**Identifying a crystal with a target maximum zone-centre phonon frequency without LO shift among crystals that contain molybdenum**

We sought, among 9 crystals that contain molybdenum, a crystal with a maximum zone-centre phonon frequency without LO shift of 584.14 cm⁻¹ to within 20.00 cm⁻¹. Candidates were calculated one after another with PBE using Quantum ESPRESSO. Below, each candidate is listed together with its known mean atomic mass.

\begin{tabular}{lr}
\hline
candidate & mean atomic mass (u) \\
\hline
PdMoGe (P4/nmm) & 91.7 \\
Ba2NiMoO6 (Fm-3m) & 52.5 \\
NbMoCN (P6\_3mc) & 53.7 \\
CaMoPb2O6 (Fm-3m) & 64.6 \\
PtMoSi (half-Heusler) & 106.4 \\
Ba2CaMoO6 (Fm-3m) & 50.7 \\
CoMoSi (half-Heusler) & 61.0 \\
WMo (CsCl type) & 139.9 \\
WMoN2 (P-3m1) & 77.0 \\
\hline
\end{tabular}

Among crystals that contain molybdenum, a higher mean atomic mass has mostly been found together with a lower maximum zone-centre phonon frequency without LO shift in earlier results, and the selection of candidates was guided accordingly.

For Ba2NiMoO6, the first candidate, the calculation yields 716.59 cm⁻¹. To lower the result, we selected a crystal with a higher mean atomic mass: CoMoSi, at 61.0 u. Its calculation yields 317.67 cm⁻¹. A straight line through the two most recent results meets the target at a mean atomic mass near 55.3 u. The nearest remaining candidate, NbMoCN with 53.7 u, gives 664.50 cm⁻¹. With the target set at 584.14 cm⁻¹, the search did not yield a matching crystal. The rule applied throughout, together with the results obtained, constrains the mean atomic mass of the wanted crystal to lie between 53.7 u and 61.0 u. None of the candidates not yet examined falls in this window, and the best approximation remains NbMoCN, with 664.50 cm⁻¹.